How we set the lattice parameter c of ScInAsI (P-6m2) by changing the pressure

The question was at which pressure the lattice parameter c of ScInAsI (P-6m2) would reach 17.6116 Å, within 0.0400 Å, and we answered it with vdW-DF-C09 calculations in SIESTA. Only the settings 0, 1, 2 and 3 GPa are admissible for the calculations.

To begin with we ran at 0 GPa, and the result was 18.1156 Å.

At this point the value was too high. We knew that pressure usually shortens the lattice parameters, so we moved to 2 GPa, which gave 17.4799 Å.

Since 0 GPa and 2 GPa bracketed the target, we ran at 1 GPa, in between, and got 17.6169 Å.

This result was close enough to the target of 17.6116 Å, and the search ended after three runs.

By interpolation between the runs, the setting for exactly 17.6116 Å was about 1.04 GPa.

All of the runs from above are collected in the table below, first to last.

| pressure (GPa) | c (Å) |
|---|---|
| 0 | 18.1156 |
| 2 | 17.4799 |
| 1 | 17.6169 |